**Pressure needed for the target density of WP (Pnma)**

This report tracks a search for the pressure that brings the density of WP (Pnma) to 12.964 g/cm³ within 0.030 g/cm³, using PET-MAD-S 1.6 in UPET. Calculations can be run at 0, 3, 6 and 12 GPa and at no other settings.

Run 1 at 0 GPa gives 12.270 g/cm³. The value so far is too low. Since pressure raises the density, the next run used 3 GPa, which gave 12.454 g/cm³. A straight line through the last two runs reaches the target at about 11.3 GPa. The nearest available setting, 12 GPa, gives 12.952 g/cm³. That lies within tolerance of the target of 12.964 g/cm³. The search ends after three runs.